This search looks for the thickness of a film with (11-20) faces at which the mean nearest-neighbour distance of Si2GeC (R3m) comes to 2.0216 Å, within 0.0008 Å, using SevenNet-l3i5 in SevenNet 0.13.0. For this question, the workflow performs runs at 5, 6.7, 8.4 and 10 Å and at no intermediate setting.

At 10 Å, the first calculation yields 2.0269 Å. The first run uses a setting at the end of the available range and gives a value that is too high. Only settings on one side remain, so the next run uses 6.7 Å, which gives 2.0123 Å. Since the runs at 6.7 Å and 10 Å bracket the target, we try 8.4 Å in between and obtain 2.0219 Å. This lies within the tolerance of the target, so the search ends here.